### Screening crystals that contain magnesium by mean nearest-neighbour distance

We look for a mean nearest-neighbour distance of 2.6558 Å, within 0.0500 Å, among 11 crystals that contain magnesium. One crystal is calculated at a time. The method is PET-OMat-S, and the program is UPET 0.3.1. The mean atomic masses of all candidates are known in advance. They are shown below.

```
candidate   structure  mean atomic mass (u)
MgCdCu2O4         R3m                    41
MgMo2P2O10         P1                    29
Mg2ZnN2        I4/mmm                    28
MgSb2O6      P4_2/mnm                    40
LiMgPdSn        P-42m                    64
MgZn2O3          P3m1                    34
MgF2           rutile                    21
LiNdMgHg        F-43m                    94
MgZnO2           Pmmn                    30
MgCd3Cu2O6       P31m                    49
Mg3In        P6_3/mmc                    47
```

Candidates are chosen with one trend in mind. In earlier results for crystals that contain magnesium, those with a higher mean atomic mass mostly show a larger mean nearest-neighbour distance. The search starts with Mg2ZnN2. The result is 1.9756 Å. The value falls short of the target. The search moves to a higher mean atomic mass. MgCd3Cu2O6 has 49 u and gives 2.0358 Å. This lies below the target. Next is LiMgPdSn, whose mean atomic mass is higher, at 64 u. Its result is 2.8022 Å. Result: none found. The mean atomic mass sought lies between 49 u and 64 u, judging by the search rule and the data gathered. Every candidate inside that window has already been tried. The best result belongs to LiMgPdSn, at 2.8022 Å.